Effect of thickness of a film with (11-20) faces on the surface energy of ZrTiN2 (R-3m)

Target: a surface energy of 2.87 J/m² for ZrTiN2 (R-3m), within 0.01 J/m². Setting varied: thickness of a film with (11-20) faces. Method: PET-OMAD-S in UPET 0.3.1. The data set covers 4.7, 6.3, 7.8 and 9.4 Å and no other settings.

The search begins at 7.8 Å, with a result of 2.82 J/m². This is too low. One run does not show which way to go, so a second run is made at 9.4 Å. It gives 2.81 J/m².

This moved away from the target. So we go the other way, to 4.7 Å. The result is 2.94 J/m². Since the target lies between the runs at 4.7 Å and 7.8 Å, we try 6.3 Å. The result is 2.87 J/m². The result is within the tolerance, so no further run is needed.